The study searches 8 crystals of space group I4_1/amd for one with a shear modulus of 56.53 GPa, within 2.00 GPa. We compute the shear modulus for one candidate after another, using r2SCAN in VASP.

Each candidate already has a calculated volume per atom, shown in the table.

| candidate | volume per atom (Å³) |
|---|---|
| ZrSiSe4 | 25.0 |
| IrO2 | 12.3 |
| BiO2 | 17.6 |
| ThSiO4 | 13.5 |
| ZrSiO4 | 11.0 |
| SrSi2 | 22.8 |
| TiO2 | 11.5 |
| ZrSiS4 | 21.2 |

The search draws on earlier results for crystals of space group I4_1/amd, in which the shear modulus is mostly lower where the volume per atom is larger.

For BiO2, the first candidate, we obtain a shear modulus of 18.24 GPa.

The result falls short of the target. We therefore pick ZrSiO4, whose volume per atom is smaller at 11.0 Å³, and obtain 107.33 GPa.

From a linear estimate, the target lies at a volume per atom of about 14.8 Å³. Among the candidates left, ThSiO4 is closest with 13.5 Å³, giving 60.99 GPa.

The search rule, applied to the results so far, puts the volume per atom of the wanted crystal between 13.5 Å³ and 17.6 Å³. No remaining candidate has a volume per atom in that window, so the screening stops here. The nearest value comes from ThSiO4, with 60.99 GPa.